The question is which pressure brings the lattice parameter c of ZnS (wurtzite) to 6.1565 Å, within 0.0080 Å. It is answered with LDA in CP2K. The data set covers 0, 2.5, 5 and 10 GPa and no other settings.

Run 1 is at 5 GPa. The result is 6.0654 Å.

The value so far is too low. Since pressure usually shortens the lattice parameters, the next run uses 0 GPa. It gives 6.1606 Å.

This is close enough to 6.1565 Å. The search is complete.

For exactly 6.1565 Å, interpolation between the runs gives about 0.22 GPa.